# Finding the strain along [001] under uniaxial stress that gives SiO2 (C2/c) a target density

Target: a density of 2.247 g/cm³ for SiO2 (C2/c), within 0.004 g/cm³. Setting varied: strain along [001] under uniaxial stress. Each run is calculated with PBEsol in Quantum ESPRESSO. The set of permitted settings is limited to -1.6, -0.8, 0, +0.8 and +1.6 %.

The initial run is made at 0 % and gives 2.201 g/cm³.

The current value is too low. Since stretching a crystal usually lowers its density, the next run uses -0.8 %, which gives 2.225 g/cm³.

The last two runs define a straight line that meets the target at about -1.53 %. The nearest possible setting, -1.6 %, yields 2.247 g/cm³.

The target of 2.247 g/cm³ is met within the tolerance after three runs.